Sought is the strain along [0001] under uniaxial stress at which TaNbVN3 (P3m1) has a volume per atom of 9.80 Å³ (within 0.01 Å³). Calculations with LDA in GPAW 26.7.0 are used for this. Runs can be performed at the following settings only: -1.5, 0, +1.5 and +3 %.

First, -1.5 % is tried. This gives 9.62 Å³. It is known that stretching a crystal usually gives it more volume. With the current value too low, the search was therefore moved to 0 %, which gave 9.71 Å³. The linear estimate from the last two runs is about +1.5 %. At +1.5 %, the closest setting available, 9.80 Å³ is obtained. This result is accepted, as it falls within the tolerance of the target. The search required three runs.